Goal: a volume per atom of 22.08 Å³ for ZnSe (zinc blende), within 0.02 Å³, by adjusting the strain along [111] under uniaxial stress. Calculations: PBEsol, GPAW 26.7.0. Runs are possible at -2, -1, 0, +1 and +2 % and at no other settings.

First run: 0 %, result 22.31 Å³. The result so far is too high. Since stretching a crystal usually gives it more volume, I moved to −2 %, which gives 22.09 Å³. That is within the tolerance, so the search ends here.